Calculations with PBE in CP2K seek the strain along [001] under uniaxial stress at which the band gap of Ba3SrZr2O8 (Amm2) equals 3.128 eV, within 0.006 eV. Runs can be made at -1.5, 0, +1.5 and +3 % only.

The search starts at +3 %. This gives 3.163 eV. A result that is too high at an extreme setting leaves settings on one side only. The search therefore continued with 0 %. This run gave 3.091 eV. By a linear estimate, the target lies at about +1.5 %. The run is made at +1.5 %, the nearest possible setting. It yields 3.131 eV. This is within the tolerance, and the search ended.